## Finding the biaxial strain in the (001) plane that gives BaSrTiNbO6 (P4mm) a target mean nearest-neighbour distance

For BaSrTiNbO6 (P4mm), the biaxial strain in the (001) plane giving a mean nearest-neighbour distance of 2.171 Å within 0.002 Å is sought through SevenNet-0 calculations in SevenNet. We considered exclusively the values -2.4, -1.2, 0, +1.2 and +2.4 %.

The first run, at -1.2 %, gives 2.165 Å.

Because stretching a crystal usually moves its atoms apart, a result that is too low points to +1.2 % as the next setting. This run gives 2.177 Å.

Following a straight line through the latest pair of runs points to roughly 0.0 %. The calculation at 0 % returns 2.172 Å.

This lies within the tolerance of the target, so the search ends after three runs.